At which pressure does BiSbO4 (Cmmm) attain a density of 7.594 g/cm³, to within 0.030 g/cm³? This was determined from PBE calculations performed with Quantum ESPRESSO. Calculations are available only at the following settings: 0, 4, 8 and 12 GPa.

The first run, at 0 GPa, gives 7.383 g/cm³. It is known that pressure raises the density. As the value so far was too low, the search moved to 4 GPa, where the result was 7.592 g/cm³. With the target of 7.594 g/cm³ reproduced within the tolerance, the search is complete.